The question is which of 10 crystals that contain barium has a formation energy of -2.990 eV/atom, within 0.100 eV/atom. I calculated the formation energy for one candidate at a time, with PBE in SIESTA.

Each candidate's mean atomic mass is already available. I list them below.

<table>
<tr><th>candidate</th><th>mean atomic mass (u)</th></tr>
<tr><td>Ba2ZrHfO6 (Fm-3m)</td><td>64.04</td></tr>
<tr><td>BaSnO2 (P2_1/c)</td><td>72.01</td></tr>
<tr><td>Ba2PbO4 (Pbam)</td><td>77.98</td></tr>
<tr><td>BaSr2Ca3Hg4 (Pm)</td><td>123.52</td></tr>
<tr><td>Ba2RuSnO6 (P4/mmm)</td><td>59.04</td></tr>
<tr><td>BaSn2PbO6 (P4/mmm)</td><td>67.79</td></tr>
<tr><td>Ba2Au3Sb3O8 (R32)</td><td>84.93</td></tr>
<tr><td>Ba3HfNb2O9 (P4/mmm)</td><td>61.35</td></tr>
<tr><td>BaCaTi2O6 (P4/mmm)</td><td>36.91</td></tr>
<tr><td>BaSrAl2Pt2 (Pmm2)</td><td>111.51</td></tr>
</table>

Among crystals that contain barium, a higher mean atomic mass mostly goes with a higher formation energy. That is what earlier results show. It guided my choice here. The search began with BaSrAl2Pt2. That gives -0.807 eV/atom. The result is above the target. I moved to a crystal with a lower mean atomic mass, Ba2RuSnO6 with 59.04 u. It comes out at -1.977 eV/atom. Too high, so I picked BaCaTi2O6, whose mean atomic mass is lower at 36.91 u. Its result is -3.230 eV/atom. I stopped the search after three runs without a match. We were aiming for -2.990 eV/atom. The results and the search rule put the wanted mean atomic mass between 36.91 u and 59.04 u. No candidate left untried has a mean atomic mass in that window. The closest was BaCaTi2O6, with -3.230 eV/atom.